### Searching among crystals with the cubic Laves structure for a wanted Debye temperature

We search among 14 crystals with the cubic Laves structure for one whose Debye temperature equals 335.71 K to within 10.00 K. Each candidate is calculated in turn, using MACE-MPA-0 in MACE 0.3.16.

From earlier calculations, we know the volume per atom of each candidate. The values are collected in the table below.

```
candidate	volume per atom (Å³)
TaFe2	13.222
YAl2	20.373
TiNi2	12.674
ThPt2	19.990
CsBi2	39.187
NbZn2	15.176
V2W	14.354
CsP2	24.227
CaAl2	21.172
BaAl2	25.859
KBi2	36.828
ZrZn2	16.695
KAs2	24.222
ZrMo2	18.330
```

Earlier results for crystals with the cubic Laves structure show that those with a larger volume per atom mostly have a lower Debye temperature. This trend guides the choice of which candidate to try next. Our first calculation is for CsP2, and it returns a Debye temperature of 270.05 K. The result falls short of the target. We therefore choose ThPt2, with its smaller volume per atom of 19.990 Å³, and the calculation gives 188.99 K. The calculation for ThPt2 goes against the rule of thumb, since the result moved away from the target. Other factors besides the volume per atom matter, but we continue the search. Because the last value is too low, the next candidate should have a smaller volume per atom. TiNi2, at 12.674 Å³, is chosen and yields 475.65 K. If the last two results are joined by a straight line, the target falls at a volume per atom of about 16.245 Å³. The nearest candidate still available is ZrZn2, at 16.695 Å³, with a result of 341.09 K. This crystal is therefore the one the search was looking for.